At what biaxial strain in the (0001) plane does the volume per atom of KYS2 (R-3m) reach 25.822 Å³, to within 0.050 Å³? Calculations with PW91 in VASP answer the question. The choice is limited, as the calculations can be carried out only at -1.5, -0.75, 0, +0.75 and +1.5 %.

At 0 %, the starting point, the result is 26.116 Å³.

Because stretching a crystal usually gives it more volume, a value that is too high points towards −0.75 %. Running that setting yields 25.846 Å³.

That is within the tolerance, so the search stops here.